We have 12 crystals of space group P4_2/mnm. We want one whose bulk modulus is 87.72 GPa, give or take 7.00 GPa. The bulk modulus comes from PBEsol calculations in Quantum ESPRESSO, one crystal after another.

Here is the mean nearest-neighbour distance for each candidate, taken from earlier calculations.

| candidate | mean nearest-neighbour distance (Å) |
|---|---|
| MgP2O6 | 1.73 |
| MgAs2O6 | 1.86 |
| InP | 2.52 |
| SnO2 | 2.07 |
| Ge | 2.46 |
| SiO2 | 1.77 |
| TiO2 | 1.94 |
| GaN | 1.92 |
| CdO | 2.16 |
| MgS | 2.43 |
| BeO | 1.62 |
| AlN | 1.87 |

Among crystals of space group P4_2/mnm, earlier results link mean nearest-neighbour distance and bulk modulus: those with a larger mean nearest-neighbour distance mostly have a lower bulk modulus. This helps us pick. We calculate TiO2 first. It gives 226.59 GPa. The result is above the target. Next: a crystal with a larger mean nearest-neighbour distance, namely MgS (2.43 Å). Result: 52.11 GPa. The result is below the target. Next: a crystal with a smaller mean nearest-neighbour distance, namely CdO (2.16 Å). Result: 91.33 GPa. This is the crystal we wanted. It took three runs.